The goal is the biaxial strain in its plane at which SnS (single layer) has an ionisation energy of 4.39 eV, to within 0.01 eV. Each run uses PBEsol in Quantum ESPRESSO. The available settings are -0.75, 0, +0.75 and +1.5 %. No others can be computed.

The first run, at 0 %, gives 4.45 eV.

The value is too high. One run cannot tell the direction. We try +0.75 % next and get 4.51 eV.

Assuming a straight line through the last two runs, the target falls at about -0.75 %. The nearest setting, -0.75 %, gives 4.39 eV.

This is within the tolerance. The search ends.